Finding the pressure that gives HfSiO4 (P-3m1) a target volume per atom

To find the pressure at which HfSiO4 (P-3m1) has a volume per atom of 22.555 Å³ (within 0.020 Å³), I ran a series of PBE calculations in VASP. Please keep in mind that only 0, 0.5, 1 and 2 GPa can be computed. Intermediate settings are not accessible.

At 0 GPa, the calculation gives 22.662 Å³. At this point the result is too high. It is known that pressure lowers the volume per atom, so the search moves to 1 GPa. This gives 22.428 Å³. Drawing a straight line through the two most recent points puts the target near 0.46 GPa, so the next run is at 0.5 GPa, the closest setting available, and it yields 22.544 Å³. This lies within the tolerance, so the search ends here.